Using MACE-MPA-0+D3(BJ) in MACE, candidates from 12 crystals of four elements are calculated one after another until one has a bulk modulus of 58 GPa, within 4 GPa.

Earlier calculations give the following formation energy for the candidates.

```
candidate	structure	formation energy (eV/atom)
Ca3Ag3As2P	P-62m	-0.810
AlGa5In2O12	P1	-2.134
Ga3SbAsP	Cm	-0.258
Sb3AsTe5S	R3m	-0.132
ScTaPb2O6	P2_1/c	-2.583
Li4Nb4SO7	Cm	-2.279
Li4GaIn3Se8	R3m	-0.827
LuYTa2O8	P2	-3.501
ScAl2Ag3O6	C2/m	-2.217
CuSiSbS	R3m	-0.170
Zn3Cd2HgS6	P3m1	-0.662
MgAg2GeS4	Ama2	-0.586
```

Earlier results for crystals of four elements show that those with a higher formation energy mostly have a lower bulk modulus. This guides the choice here.

The first candidate is ScTaPb2O6. Its bulk modulus comes out at 162 GPa. Too high. Next comes Sb3AsTe5S, with a higher formation energy of -0.132 eV/atom, giving 41 GPa. Joining the last two results by a straight line points to a formation energy of about -0.476 eV/atom. Among the rest, MgAg2GeS4, at -0.586 eV/atom, is closest. Its result is 59 GPa. This is the crystal the search was for, and no further candidate is checked.